At what biaxial strain in the (0001) plane does Ti3SiB2 (P6_3/mmc) arrive at a density of 4.10 g/cm³, give or take 0.01 g/cm³? The search below answers this with PBE calculations in VASP 6.6.1. Because runs can only be performed at -1.6, -0.8, 0, +0.8 and +1.6 %, the question comes down to choosing among these settings.

At 0 %, the opening run comes out at 4.07 g/cm³.

It is known that stretching a crystal usually lowers its density. Since the value found so far is too low, the search shifts accordingly to -1.6 %, where the result is 4.14 g/cm³.

A straight line through the last two runs reaches the target at about -0.69 %. The nearest available setting is -0.8 %, which gives 4.10 g/cm³.

With that, the target of 4.10 g/cm³ is met within the tolerance, and three runs turned out to be enough.